At which strain along [010] under uniaxial stress does W3MoTe4S4 (Pm) have a density of 8.307 g/cm³, within 0.004 g/cm³? Calculations with LDA in SIESTA 5.4.2 provide the answer. Runs exist for 0, +1, +2 and +3 % and for no other settings, so the question has to be answered on this grid.

The first run, at +2 %, gives 8.334 g/cm³. As stretching a crystal usually lowers its density, and the present value is too high, the search moves towards +3 %. With this setting we obtain 8.306 g/cm³. The result therefore meets the target of 8.307 g/cm³ within the tolerance, and we end the search.